### Identification of a crystal with a prescribed formation energy among crystals that contain titanium

Calculations with PET-OMat-S in UPET are performed on one candidate at a time to find which of 13 crystals that contain titanium has a formation energy of -1.2895 eV/atom, within 0.0600 eV/atom.

As a starting point, the mean nearest-neighbour distance of each candidate, as determined in earlier calculations, is shown below.

| candidate | mean nearest-neighbour distance (Å) |
|---|---|
| ZrTi2NbN4 (P4/mmm) | 2.17 |
| Li2TiAu (P4/mmm) | 2.68 |
| TiTa3 (Fm-3m) | 2.86 |
| Li2TiCoAs2 (P-4m2) | 2.56 |
| TiAl2Ni (P4/mmm) | 2.58 |
| HfTi2Ni2Si3 (Pm) | 2.39 |
| Ti3V3Si2Ge (P-62m) | 2.54 |
| HfTiTaAl9 (Fmm2) | 2.72 |
| NaTiBrN (R3m) | 2.40 |
| ZrTi2VN4 (P4/mmm) | 2.07 |
| TiNbMo2 (Cmmm) | 2.72 |
| Ti2TaNi3Ge3 (Amm2) | 2.47 |
| TiNbN2 (P4/mmm) | 2.18 |

Among crystals that contain titanium, a larger mean nearest-neighbour distance has been found in earlier results to go mostly with a higher formation energy, and the selection was guided accordingly. The first crystal examined is Ti2TaNi3Ge3, and its formation energy is -0.5401 eV/atom. The result lies above the target. Accordingly, ZrTi2NbN4, whose mean nearest-neighbour distance of 2.17 Å is smaller, is calculated next and gives -1.5364 eV/atom. From a straight line through the last two points, the target is expected near a mean nearest-neighbour distance of 2.24 Å. Among those remaining, TiNbN2 (2.18 Å) is nearest, and its calculation gives -1.3272 eV/atom. The target of -1.2895 eV/atom is reached within the tolerance, and the search was completed after three runs with this crystal.